Among 8 sheets that contain antimony, one with an ionisation energy of 5.060 eV, within 0.030 eV, is sought. Each candidate gets a separate r2SCAN+D4 calculation in VASP 6.6.1. All calculations use structures previously relaxed with r2SCAN+D3(BJ). From earlier calculations, the candidates have the following band gaps:

<table>
<tr><th>candidate</th><th>form</th><th>band gap (eV)</th></tr>
<tr><td>Sb2Se3</td><td>2 layers</td><td>0.49</td></tr>
<tr><td>BiSbTe2Se</td><td>single layer</td><td>0.95</td></tr>
<tr><td>BiSbTe3</td><td>2 layers</td><td>0.73</td></tr>
<tr><td>SbBr3</td><td>3 layers</td><td>3.00</td></tr>
<tr><td>InSbS</td><td>single layer</td><td>2.16</td></tr>
<tr><td>BiSbTeSe2</td><td>single layer</td><td>1.14</td></tr>
<tr><td>Sb4Te3Se3</td><td>2 layers</td><td>0.54</td></tr>
<tr><td>BiSb5Te9</td><td>2 layers</td><td>0.66</td></tr>
</table>

Among sheets that contain antimony, earlier results link a larger band gap to a higher ionisation energy in most cases. The search uses this. The search starts with BiSb5Te9, which gives 4.931 eV. The value falls short of the target, which points to a larger band gap. BiSbTe3, with 0.73 eV, gives 5.048 eV. With this result, the crystal sought is found after two runs.